Among 9 films that contain silicon, we calculate the ionisation energy of one candidate at a time with PBE in VASP 6.6.1, looking for one within 0.08 eV of 5.10 eV. These calculations start from structures that had already been relaxed with another method, PBEsol.

We can start from earlier results, which give the following values of band gap for the candidates.

| candidate | crystal structure | film | band gap (eV) |
|---|---|---|---|
| Si3Sn(11-20) | R3m | 6.0 Å, H-capped | 1.458 |
| Si5Ge(010) | Imm2 | 11.6 Å, H-capped | 0.947 |
| Hf3SiO8(100) | Cmmm | 9.9 Å | 1.825 |
| ZnSiN2(11-20) | P3m1 | 4.6 Å | 1.142 |
| Si2Ge2H(010) | – | 13 Å, H-capped, H at the surface | 0.493 |
| SiC(110) | zinc blende | 15.4 Å, H-capped | 1.677 |
| Si2Ge3Sn(010) | Imm2 | 6.1 Å, H-capped | 0.941 |
| Si2GeSn(11-20) | P3m1 | 4.0 Å, H-capped | 2.512 |
| MgSiO3(100) | – | 12 Å, O at the surface | 4.596 |

Earlier results for films that contain silicon offer a useful guide: those with a larger band gap mostly have a higher ionisation energy as well. The search begins with Hf3SiO8(100), giving 6.37 eV. The value lies above the target. A crystal with a smaller band gap should help, so Si2Ge2H(010) (0.493 eV) is next, giving 4.38 eV. The last two results, joined by a straight line, reach the target at a band gap of about 0.975 eV. Among the remaining crystals, Si5Ge(010) is nearest with 0.947 eV, giving 4.59 eV. The linear estimate from the last two results is a band gap of about 2.050 eV. That makes SiC(110), with 1.677 eV, the nearest remaining match, and it gives 5.08 eV. That matches the target of 5.10 eV, so this crystal is the one the search was after.